At which biaxial strain in the (001) plane does the band gap of LiInO2 (P4/nmm) reach 1.200 eV, within 0.005 eV? Calculations with PBE in Quantum ESPRESSO answer this. Before the calculations, each structure was relaxed with PBE+D3(BJ). Sampling is restricted to -1.5, -0.75, 0, +0.75 and +1.5 %, with nothing in between.

Starting at 0 % yields 1.239 eV. With the value above target and no direction yet known, a run at +1.5 % follows and yields 1.284 eV. Drawing a straight line through the last two points puts the target near -1.30 %, so -1.5 % comes next and gives 1.190 eV. Since -1.5 % and 0 % bracket the target, -0.75 % is tried next and yields 1.214 eV. No setting meets the tolerance. The neighbouring settings -1.5 % and -0.75 % bracket the target of 1.200 eV, but neither result lies close enough. Closest is -1.5 %, at 1.190 eV. A straight line between the two results reaches the target at about -1.19 %.

Run log, in chronological order:

| strain (%) | band gap (eV) |
|---|---|
| 0 | 1.239 |
| 1.5 | 1.284 |
| -1.5 | 1.190 |
| -0.75 | 1.214 |